At which pressure does the lattice parameter b of Al2GaInSbAs3 (P2_1) come to 5.890 Å, within 0.009 Å? We run PW91 calculations in SIESTA to find out. We restrict the search to 0, 1.5, 3, 4.5 and 6 GPa, since the setup allows runs at these settings only.

We begin with a run at 0 GPa, which gives 5.978 Å.

The current value is too high, and pressure usually shortens the lattice parameters. The next run therefore uses 1.5 GPa and returns 5.928 Å.

A linear estimate from the last two runs puts the target near 2.6 GPa. We run the nearest available setting, 3 GPa, and get 5.884 Å.

The result matches 5.890 Å within the tolerance, and the search stops after three runs.

We list the runs from this report in the table below, keeping the order in which they were made.

| pressure (GPa) | b (Å) |
|---|---|
| 0 | 5.978 |
| 1.5 | 5.928 |
| 3 | 5.884 |